The pressure at which the mean nearest-neighbour distance of Sn2TeS (P4/mmm) reaches 3.0461 Å, within 0.0020 Å, is determined from r2SCAN calculations performed with the unnamed code. The search was confined to the discrete settings 0, 0.5, 1 and 2 GPa.

The first run, at 0 GPa, gives 3.0561 Å.

The value obtained so far was too high. Since pressure usually brings the atoms closer together, the search was moved to 0.5 GPa, where 3.0463 Å was obtained. With this value, the target of 3.0461 Å is reached within the tolerance after two runs, and the search was stopped.